At what biaxial strain in the (0001) plane does the effective hole mass of WMo3S8 (P-6m2) come to 0.696 mₑ, within a tolerance of 0.009 mₑ? This is settled by calculations at the PBE level in CP2K. Structural relaxation had been carried out in advance with PBE+D3(BJ). Calculations are, however, available only at -2, -1, 0, +1 and +2 %, so the answer must be drawn from these settings alone.

The first run, at +1 %, gives 0.652 mₑ. As the value is below the target and the direction is not yet known, a second point is taken at −1 %, giving 0.738 mₑ. Taking the last two results to lie on a straight line gives an estimate of about 0.0 %, and the run is made at the nearest available setting, 0 %. It gives 0.692 mₑ. As this is within the tolerance of the target, the search is complete, having required three runs in all.